In this example we search 13 crystals that contain potassium for one with a volume per atom of 28.34 Å³, within 2.00 Å³. Each candidate's volume per atom is calculated in turn with PBE in Quantum ESPRESSO 7.5. The following table gives the mean atomic mass of each candidate. These values are already known.

```
candidate          mean atomic mass (u)
RbKCu2F6 (Fm-3m)                     37
KLaTeS (R3m)                         84
K5AuSb2 (R-3m)                       79
RbKHfCl6 (F-43m)                     57
KCoO4 (I4_1/a)                       27
KBaI3 (Pnma)                        111
K2Ba3Sr2Ca (R3m)                     88
K3MoBr6 (Fm-3m)                      69
KSrBr3 (P4/mbm)                      73
K2ReI6 (Fm-3m)                      114
KSrN (P4_2/mmc)                      47
CsKSnH6O6 (R3)                       26
KNaNbSbO6 (F-43m)                    37
```

For crystals that contain potassium, earlier results suggest that the volume per atom is mostly larger where the mean atomic mass is higher. This is our guide in choosing the next candidate. First, K5AuSb2: the calculation gives 37.37 Å³. Since the value is too high, we look for a lower mean atomic mass. RbKHfCl6 has 57 u, and its result is 30.75 Å³. A linear estimate from the last two results suggests a mean atomic mass of about 49 u. Among those left, KSrN is nearest at 47 u. Its result is 27.22 Å³. This lies within the tolerance, so we have found our crystal after three runs.